The pressure is sought at which the minimum optical phonon frequency of AlGaAsP (Pmm2) comes to 86.9 cm⁻¹ (tolerance 0.5 cm⁻¹). Method: PBEsol in VASP. The search is restricted to the settings 0, 1.5, 3 and 4.5 GPa.

The first run, at 0 GPa, gives 94.0 cm⁻¹. With the extreme setting the value is too high, which leaves settings on one side only. 3 GPa comes next and gives 87.2 cm⁻¹. This matches 86.9 cm⁻¹ within the tolerance. The search ends after two runs.